Which of 11 point defects in crystals that contain gallium has a substitution energy of -0.453 eV, within 0.100 eV? We calculate the substitution energy for one candidate at a time with PET-OMAD-S in UPET.

The following table gives the change in volume per atom of the candidates, taken from earlier calculations.

| candidate | crystal structure | defect | change in volume (%) |
|---|---|---|---|
| AlGa3P4 | Amm2 | S-doped, cell of 32 atoms | 0.138 |
| Al2Ga4P5N | C2 | Pb-doped, cell of 36 atoms | 2.150 |
| Al3GaBiAs3 | R3m | Zn-doped, cell of 32 atoms | -0.312 |
| GaCuSe2 | I-42d | Zn-doped, cell of 32 atoms | -0.383 |
| AlGaIn2Sb3As | Amm2 | Cd-doped, cell of 32 atoms | 0.824 |
| Al5GaSb6 | Pm | Sn-doped, cell of 24 atoms | 1.544 |
| Ga2BP3 | Pm | In-doped, cell of 24 atoms | 2.454 |
| YScGaAu | P-43m | La-doped, cell of 32 atoms | 1.169 |
| Al3Ga2InN6 | Cm | Pb-doped, cell of 24 atoms | 4.233 |
| KGa3 | F222 | Ge-doped, cell of 24 atoms | 0.851 |
| GaSb | wurtzite | Zn-doped, cell of 36 atoms | -0.276 |

The search is guided by earlier results for point defects in crystals that contain gallium: where the change in volume per atom is larger, the substitution energy is mostly higher too. The first candidate is Ge-doped KGa3. Its substitution energy comes out as 0.285 eV. Since the value is above the target, the next choice is S-doped AlGa3P4, whose change in volume per atom is smaller at 0.138 %. The result is -0.439 eV. This crystal is the one that was looked for, and the search ends.